This section searches 13 films with (11-20) faces for one with a surface energy of 1.2 J/m² within 0.1 J/m². Each candidate's surface energy is calculated in turn with PET-OMat-S, using UPET.

The candidates and their mean nearest-neighbour distance, as obtained in earlier calculations, are tabulated below.

| candidate | crystal structure | film | mean nearest-neighbour distance (Å) |
|---|---|---|---|
| MgGeN2(11-20) | R3m | 6.4 Å | 1.86 |
| CaBe2CS(11-20) | P3m1 | 5.1 Å | 1.95 |
| ZnBe3Se2S2(11-20) | R3m | 9.0 Å | 2.15 |
| Bi2TeSe(11-20) | R-3m | 9.4 Å | 2.91 |
| ZnSnN2(11-20) | R3m | 3.4 Å | 1.95 |
| BP(11-20) | wurtzite | 11.2 Å | 1.93 |
| AlGa4P5(11-20) | R3m | 3.8 Å | 2.31 |
| Zn2HgTe3(11-20) | P3m1 | 6.6 Å | 2.67 |
| NaCrSe2(11-20) | R-3m | 3.7 Å | 2.55 |
| Ga2SbAs(11-20) | R3m | 4.2 Å | 2.49 |
| Ga3Sb2P(11-20) | P3m1 | 6.3 Å | 2.53 |
| NiPdBiSb(11-20) | P3m1 | 8.3 Å | 2.60 |
| Ga2SbP(11-20) | R-3m | 3.7 Å | 2.45 |

Among films with (11-20) faces, a larger mean nearest-neighbour distance has mostly gone with a lower surface energy in earlier results. This trend is used to choose which candidate to try. Ga3Sb2P(11-20) is taken first, and its surface energy is 0.5 J/m². The value falls short of the target, so the next candidate should have a smaller mean nearest-neighbour distance. CaBe2CS(11-20), at 1.95 Å, gives 0.8 J/m². This is too low, so a crystal with a smaller mean nearest-neighbour distance comes next: MgGeN2(11-20), whose mean nearest-neighbour distance is 1.86 Å. It gives 1.2 J/m². The result is within tolerance of the target, which identifies this as the crystal sought.